# Crystals of space group I4/mmm screened by mean nearest-neighbour distance

One candidate at a time, LDA calculations in SIESTA give the mean nearest-neighbour distance of 10 crystals of space group I4/mmm until one reaches 2.054 Å, within 0.020 Å. For all candidates, the mean atomic mass is available beforehand:

| candidate | mean atomic mass (u) |
|---|---|
| NiCu2 | 61.93 |
| Hf2Ru3N5 | 73.02 |
| In | 114.82 |
| W4N3 | 111.05 |
| Zr2Hf3N5 | 78.80 |
| Zn2Cd3S5 | 62.83 |
| V2In | 72.23 |
| Ni8Cu2Ag2SnSb3 | 81.02 |
| MoN | 54.98 |
| HfTi3H8 | 27.51 |

Earlier results for crystals of space group I4/mmm show that a higher mean atomic mass mostly goes with a larger mean nearest-neighbour distance. This guides the choice.

W4N3 comes first, with a mean nearest-neighbour distance of 2.110 Å. Above target, so Ni8Cu2Ag2SnSb3 is chosen for its lower mean atomic mass of 81.02 u. It yields 2.549 Å. Against the tendency, Ni8Cu2Ag2SnSb3 landed further from the target. Clearly mean atomic mass alone does not decide. To bring the value down, the next candidate has a lower mean atomic mass: NiCu2 (61.93 u). It returns 2.444 Å. The last result is above the target, so the search moves to a lower mean atomic mass. HfTi3H8, with 27.51 u, gives 1.905 Å. To bring the value up, the next candidate has a higher mean atomic mass: MoN (54.98 u). It returns 2.063 Å. This is the crystal that was looked for.